## Finding the strain along [1-100] under uniaxial stress that gives Si3N4 (P31c) a target band gap

For Si3N4 (P31c), we look for the strain along [1-100] under uniaxial stress that gives a band gap of 4.64 eV within 0.01 eV, using PBEsol calculations in VASP. The setup permits runs at -3, -2, -1 and 0 %. No intermediate or further settings enter the calculation.

Starting at 0 %, we find 4.54 eV. With the first setting at the edge of the range and its value too low, the search has only one direction to go. It proceeds to −1 %, which gives 4.58 eV.

The direction is right and the step too small. We run next at −2 %, which yields 4.62 eV. We keep the direction and extend it to −3 %. The result is 4.65 eV. The result meets the target of 4.64 eV within the tolerance, so the search stops here.